For Y3TiO6 (P-62m), we searched for the share of O replaced by P at which the lattice parameter a equals 6.830 Å to within 0.006 Å, using r2SCAN as implemented in VASP. Runs could be performed only at 0, 5.56, 8.33 and 16.67 %.

At 8.33 %, the first calculation yields 6.930 Å.

This is too high, and a single run does not show in which direction to move, so a second run was made at 0 %. It gives 6.830 Å.

With this, the target of 6.830 Å is met within the tolerance, and the search is finished after two runs.